For ZnS (zinc blende), the aim is to find the biaxial strain in the (001) plane at which the strain normal to the plane becomes -2.9 %, within 0.3 %. This was done with PET-OMat-S+D3(BJ), using UPET 0.3.1. Keep in mind that we can run it at -2.4, -1.2, +1.2 and +2.4 %, and at no other setting.

At -2.4 %, the first calculation gave 2.8 %.

The value so far is too high. Since a crystal that is stretched in a plane usually gets thinner across it, the next setting belongs on the side that corrects this, so I tried -1.2 %, which gives 1.4 %.

A straight line through the last two runs reaches the target at about +2.5 %. The nearest setting available is +2.4 %, which gave -3.0 %.

This result is close enough to -2.9 %, so no further runs are needed. The search took three runs in total.